## The work function of TaN (WC type) as a function of thickness of a film with (11-20) faces

At which thickness of a film with (11-20) faces does the work function of TaN (WC type) reach 4.474 eV, within 0.008 eV? This is answered here by calculations with PBEsol in VASP 6.6.1. For reference, the available settings are 4.4, 5.9, 7.3 and 8.8 Å, and no others.

We begin at 8.8 Å, which gives 4.492 eV. A value above the target at the outermost setting leaves settings on one side only. The next, 5.9 Å, yields 4.421 eV.

Since the runs at 5.9 Å and 8.8 Å bracket the target, we try 7.3 Å, which lies between them. The result is 4.471 eV. The value is now close enough to 4.474 eV, and the search ends after three runs.